Goal: one of 14 crystals that contain copper with a density of 5.9 g/cm³, within 0.3 g/cm³. Candidates are calculated singly with r2SCAN in GPAW 26.7.0.

I start from the known mean atomic mass of the candidates, listed here.

```
candidate,mean atomic mass (u)
Cu3Bi (Fm-3m),100
CuH (rock salt),32
AlCuSe2 (I-42d),62
Cu2AgSn (Pm),88
Al5Ni2Cu2Rh (Cm),48
Cu2Rh (P-3m1),77
FeCu2 (fluorite),61
MgCd3Cu8 (P-4m2),72
AlCu (P-1),45
Cu2AuSn (P-6m2),111
CdCu2 (I4/mmm),80
InCuAu2Sn4 (P2/m),131
NiCuAuSn (Pmm2),109
AlCuPt2 (P4/mmm),120
```

The choice follows what earlier results show for crystals that contain copper, namely that the density tends to rise with the mean atomic mass.

I start with Cu3Bi, which gives 10.4 g/cm³. The result is above the target. Next is Al5Ni2Cu2Rh, with a lower mean atomic mass of 48 u, which gives 5.9 g/cm³. This is the crystal I was looking for, so the search ends here.